Choosing among crystals that contain oxygen by their densities

We search 11 crystals that contain oxygen for a density of 4.9 g/cm³, allowing 0.2 g/cm³. The candidates are calculated one after another with PBEsol, using the unnamed code. For all candidates, the mean atomic mass is known in advance:

| candidate | mean atomic mass (u) |
|---|---|
| VWO5 (Amm2) | 45 |
| NbVO5 (Cm) | 32 |
| SiO2 (Pbcn) | 20 |
| Na4GeO4 (P-1) | 25 |
| Si2GeSnO8 (Imm2) | 31 |
| Zr3HfO8 (Amm2) | 48 |
| TaSbO5 (Cmmm) | 55 |
| IrWO5 (Amm2) | 65 |
| SrSnO3 (cubic perovskite) | 51 |
| BaSrHfPbO6 (Pmm2) | 71 |
| NbAsO4 (P-1) | 39 |

In crystals that contain oxygen, as earlier results show, the density is mostly higher where the mean atomic mass is higher. This points to which candidate to take. We begin with VWO5. Its density comes out as 6.0 g/cm³. The value exceeds the target, which points to a crystal with a lower mean atomic mass. NbVO5 has 32 u, and its calculation gives 4.1 g/cm³. The linear estimate from the last two results is a mean atomic mass of about 37 u. Of the crystals left, NbAsO4, at 39 u, is nearest, and it gives 4.8 g/cm³. No further crystals need to be checked, since this one is within the tolerance of the target.